# Finding the share of Sb replaced by As that gives GaInSb2 (R3m) the lattice parameter b we want

At what share of Sb replaced by As does the lattice parameter b of GaInSb2 (R3m) reach 4.3022 Å, to within 0.0200 Å? In this example we answer that question with PBE calculations in VASP. Each calculation has to use one of the settings listed here: 0, 12.5, 50, 75 and 100 %.

A first run at 0 % returns 4.5503 Å. Our first run sat at one end of the range of settings, and the value it gave was too high. The only way forward is towards the other end, so we try 50 % next and obtain 4.3872 Å. A linear estimate from the last two runs points to about 76 %. The nearest setting we can use is 75 %, and it gives 4.3013 Å. This is near enough to 4.3022 Å, so we stop after three runs.

For reference, here are all of the runs from this example, in the order we made them.

| share replaced (%) | b (Å) |
|---|---|
| 0 | 4.5503 |
| 50 | 4.3872 |
| 75 | 4.3013 |